**Which strain along [0001] under uniaxial stress gives MgZnO2 (P3m1) the wanted band gap**

Goal: a band gap of 2.18 eV for MgZnO2 (P3m1), within 0.01 eV, by choice of strain along [0001] under uniaxial stress. The runs are done with r2SCAN in Quantum ESPRESSO. Structure relaxation was done separately, with PBE, before these runs. The calculations can be set up for the following settings and no others: 0, +1.2, +2.4 and +3.6 %.

We start at 0 % and obtain 2.24 eV. The first result, taken at an end of the range, was too high. This leaves only one direction open. Running with +2.4 % gives 2.18 eV. The deviation from the target of 2.18 eV is within the tolerance, so no further runs are needed.